Among 12 crystals that contain oxygen, we look for one with a density of 2.7 g/cm³ within 0.1 g/cm³. The density is calculated for one candidate at a time with PBE+D3 in SIESTA. The table gives the known mean atomic mass for every candidate.

```
candidate   structure  mean atomic mass (u)
Ca2SnO4          Pbam                    38
As2O5            Fdd2                    33
SiGeO4           Cmmm                    27
MgZnO2             Pm                    30
ZnO         rock salt                    41
Si3GeAs4O2         P1                    49
SiO2           P3_121                    20
Mg2Zn3CdO6         Cm                    38
MgZnO2          I-42d                    30
InCuP2O6           C2                    34
MgSnO3           Pnma                    38
In2O3            R-3c                    56
```

The choice of candidates is guided by earlier results for crystals that contain oxygen. In these, the density is mostly higher when the mean atomic mass is higher. The first calculation, for Mg2Zn3CdO6, gives 4.9 g/cm³. The value lies above the target. The next choice is SiO2, with a lower mean atomic mass of 20 u. It gives 2.7 g/cm³. This crystal meets the target within the tolerance. The search is complete.